### How pressure controls the lattice parameter a of ZrReTe2S2 (P-6m2)

At what pressure does the lattice parameter a of ZrReTe2S2 (P-6m2) reach 3.365 Å, within 0.002 Å? Calculations with r2SCAN+D3(BJ) in VASP answer this. Each run must use one of the listed settings. These are 0, 0.5, 1, 1.5 and 2 GPa.

At 0 GPa, the first run gives 3.413 Å. We know that pressure usually shortens the lattice parameters. The current value is too high. This points to 1 GPa as the next setting. The result is 3.384 Å. A straight line through the last two runs reaches the target near 1.66 GPa. The closest available setting is 1.5 GPa. It gives 3.373 Å. By a straight line through the last two points, the target lies at about 1.86 GPa. The run at 2 GPa, the nearest setting, gives 3.364 Å. It meets the tolerance. In total the search took four runs.

Below, the same runs are shown as a table, from first to last.

```
pressure (GPa),a (Å)
0,3.413
1,3.384
1.5,3.373
2,3.364
```